Target: a density of 5.77 g/cm³ for ZrH (P4_2/mmc), tolerance 0.01 g/cm³. Variable: biaxial strain in the (001) plane. Calculations: PET-MAD-S 1.6 in UPET. Only the settings -0.8, 0, +0.8 and +1.6 % can be run.

The first run, at 0 %, gives 5.82 g/cm³. The current value is too high. Since stretching a crystal usually lowers its density, the next run uses +1.6 %. It gives 5.73 g/cm³.

By a linear estimate, the target lies at about +0.89 %. Running at the nearest available setting, +0.8 %, gives 5.77 g/cm³. The target of 5.77 g/cm³ is met within tolerance, and the search stops here.